Goal: find the strain along [111] under uniaxial stress at which Si (diamond) has a volume per atom of 20.30 Å³ within 0.02 Å³, using optB86b-vdW calculations in VASP. At settings other than -0.8, 0, +0.8 and +1.6 %, no runs can be done.

At +0.8 %, the first run gives 20.40 Å³. It is known that stretching a crystal usually gives it more volume. With the current value too high, that points to −0.8 %, and the run there gives 20.19 Å³. From the last two results, a straight line suggests roughly +0.04 %. The nearest choice is 0 %, which gives 20.29 Å³. The target of 20.30 Å³ is met within the tolerance, and the search is complete after three runs.